The goal is a lattice parameter a of 4.144 Å for BaZr2SnO6 (P4/mmm), within 0.003 Å. We change the pressure and calculate the lattice parameter a with PBEsol, using VASP. Pick the setting from this list: 0, 2, 4 and 8 GPa. Other values cannot be run.

We start at 0 GPa. The result is 4.162 Å. The value so far is too high. Since pressure usually shortens the lattice parameters, we move to 4 GPa. It gives 4.131 Å. We draw a straight line through the last two results. It meets the target at about 2.3 GPa. We run at 2 GPa, the closest setting we have, and get 4.146 Å. This lies within the tolerance. The search took three runs.